For In2CuSnO6 (P-6m2), the aim is a density of 7.414 g/cm³, within 0.040 g/cm³, and the pressure needed for it is sought through calculations with PBEsol in VASP 6.6.1. Runs could be performed at 0, 5, 10 and 20 GPa and at no other settings.

The search begins at 5 GPa, which gives 6.936 g/cm³. The value so far was too low. Since pressure raises the density, the next run moved to 10 GPa, which gave 7.117 g/cm³.

By a linear estimate from the last two runs, the target lies at about 18.2 GPa. At 20 GPa, the nearest setting available, the value is 7.440 g/cm³. Since this is within the tolerance of the target value, the search was complete after three runs.